We search 9 crystals that contain lithium for one with an effective hole mass of 0.750 mₑ to within 0.070 mₑ, running mBJ calculations in VASP one candidate at a time. All calculations start from structures relaxed earlier with PBEsol.

The table below lists the band gap for every candidate, taken from earlier calculations.

```
candidate,band gap (eV)
Li8ZrO6 (R-3),6.1
LiInO2 (P4_12_12),3.6
LiGeNO (Pca2_1),5.0
LiInTe2 (R3m),0.7
Li2S (antifluorite),4.8
Li8HfO6 (R-3),7.2
Li4CuAuSb2 (R3m),0.3
Cs2LiIrC6N6 (Fm-3m),6.1
NaLiBi2Se4 (P4mm),0.5
```

Earlier results give us a hint for crystals that contain lithium. Those whose band gap is larger mostly have an effective hole mass that is larger, so we pick candidates with that in mind.

For LiInO2, the first candidate, we obtain 1.797 mₑ. That is too high, so the next candidate should have a smaller band gap: Li4CuAuSb2, with 0.3 eV. It gives 0.147 mₑ. Drawing a straight line through the two latest results suggests a band gap of about 1.5 eV. The closest remaining candidate is LiInTe2 (0.7 eV), which gives 0.550 mₑ. After three runs, the search ends without a match. Judging by the results so far and the rule that guided the search, the crystal we want should have a band gap between 0.7 eV and 3.6 eV, but none of the untried candidates falls in that range. The closest result came from LiInTe2, at 0.550 mₑ.